For AlGa2N3 (P3m1), I determine with WC calculations in SIESTA 5.4.2 the shear strain between [1-100] and [0001] at which the band gap comes to 2.01 eV within 0.01 eV. Before these calculations, I relaxed the crystal structures with a different method, PBE. Calculations were feasible at 0, +2.25, +4.5 and +6.75 % and at no other setting.

I start at 0 % and obtain 2.19 eV. I began at an extreme of the setting range and obtained a value above the target. That left settings on one side only, and I continued with +2.25 %, which yielded 2.16 eV. The last step helped but did not go far enough. A run further on, at +6.75 %, yields 2.01 eV. This matches the target of 2.01 eV within the tolerance, so I stopped the search after three runs.